We want to find the pressure that brings the effective electron mass of Mg2TiGeO6 (R3) to 1.42 mₑ, within 0.01 mₑ. The effective electron mass is calculated with PBEsol, using VASP. Runs are possible at 0, 5, 10, 15 and 20 GPa and at no other setting.

We start at 10 GPa, which gives 1.48 mₑ. This is too high, and one run alone does not show which way to go, so a second run is made at 0 GPa. It gives 1.36 mₑ. The straight line through the last two points crosses the target at about 5.0 GPa. Running at 5 GPa, the closest available setting, gives 1.42 mₑ. That result is close enough to 1.42 mₑ, and the search stops.

For reference, all runs are collected in the following table in the order they were made.

```
pressure (GPa)  electron mass (mₑ)
10                            1.48
0                             1.36
5                             1.42
```